Here is how I found the biaxial strain in the (010) plane at which Ti4AlSi3 (Pm) has a density of 4.202 g/cm³, to within 0.006 g/cm³. All runs were done with r2SCAN in VASP. I should add that I can only run the calculations at -2.4, -1.6, -0.8 and 0 % and at nothing in between.

At 0 %, the first calculation came out at 4.115 g/cm³.

Since the value was too low and stretching a crystal usually lowers its density, the sensible next step was -1.6 %. It gave 4.199 g/cm³.

Since this lies within the tolerance, the search was complete after two runs.